Which pressure gives Ta2WC3 (C2/m) a mean nearest-neighbour distance of 2.1826 Å within 0.0020 Å? Runs with r2SCAN in the unnamed code answer this. Of all settings, only 0, 5, 10 and 15 GPa can be used for runs.

At 15 GPa the value is 2.1774 Å. It is known that pressure usually brings the atoms closer together. With the value too low, this favours 10 GPa, which gives 2.1860 Å. The target 2.1826 Å lies between the results for 10 GPa and 15 GPa, yet both miss the tolerance. The nearest is 10 GPa, at 2.1860 Å. Interpolating linearly gives roughly 12.0 GPa.